I want to find the biaxial strain in the (010) plane at which AlAgO2 (Pna2_1) has a volume per atom of 13.41 Å³, within 0.03 Å³. For this I use MACE-MPA-0 in MACE. Runs are possible at -2.4, -1.2, 0, +1.2 and +2.4 %, and at no other settings.

To start, I take 0 % and get 13.27 Å³.
So far the result is too low, and I know that stretching a crystal usually gives it more volume. That points me to +2.4 %. It gives 13.57 Å³.
A straight line through the last two runs reaches the target at about +1.1 %. The nearest setting available is +1.2 %, which gives 13.42 Å³.
This is near enough to 13.41 Å³, and the search is finished.